We search for the biaxial strain in the (010) plane at which the minimum direct gap of Zn3HgS4 (Pm) equals 1.259 eV within 0.020 eV, using r2SCAN in the unnamed plane-wave code. Runs can only be done at 0, +1, +2 and +3 %. Nothing in between is available.

The first run, at +2 %, gives 1.359 eV. The first value lies above the target. Which way to move is not yet known, so a second run follows at +3 %, with 1.246 eV. This lies within the tolerance, and the search ends.